Which of 16 crystals that contain nitrogen has a band gap of 0.403 eV, within 0.090 eV? To answer this, candidates are calculated one after another using PBEsol in GPAW 26.7.0. The crystal structures were relaxed beforehand with PBE, a different method from the one used for the values here. The search is guided by the mean atomic mass, which is already known for all candidates:

\begin{tabular}{lr}
\hline
candidate & mean atomic mass (u) \\
\hline
AlGaN2O8 (C2) & 21 \\
YSc2N3 (Immm) & 37 \\
Y3AlN4 (P-43m) & 44 \\
ScIn5N6 (Cm) & 59 \\
Ti2N2O (Cc) & 28 \\
InAlN2 (P4/nmm) & 42 \\
YAlGaN3 (Cm) & 38 \\
GaBPN (P3m1) & 31 \\
Ta5NbN6 (Imm2) & 90 \\
GaIn3N4 (P3m1) & 59 \\
Sc2Al3GaN6 (C2/m) & 27 \\
AlGa2N3 (P3m1) & 35 \\
K2Na2Pb2PN3 (Fmm2) & 61 \\
Zr2NbCN2 (P-3m1) & 53 \\
Ga2InN3 (Imm2) & 49 \\
ZrHfTiN3 (P3m1) & 60 \\
\hline
\end{tabular}

Earlier results for crystals that contain nitrogen show that those with a higher mean atomic mass mostly have a smaller band gap, and this guides the choice of candidates.

1. The search starts with Ga2InN3, which gives 0.575 eV.
2. With the value above the target, a candidate with a higher mean atomic mass is needed, and ScIn5N6 (59 u) gives 0.326 eV.

That matches the target of 0.403 eV to within tolerance, so this crystal is the one sought, found after two runs.